The aim was to find the biaxial strain in the (001) plane at which the band gap of AlGaB4N6 (Pm) reached 2.023 eV within 0.030 eV. This was determined from PBEsol calculations in VASP. The grid of settings comprised -3, -2, -1 and 0 % only.

The initial setting was 0 %, giving 2.608 eV.
The starting run was made at the end of the available range, and its value was too high. Only settings on one side were left, and −1 % was tried next. It gave 2.436 eV.
According to a linear estimate based on the last two runs, the target lay at about −3.4 %. The next run was therefore made at −3 %, giving 2.022 eV.
With this result inside the tolerance, the search ended.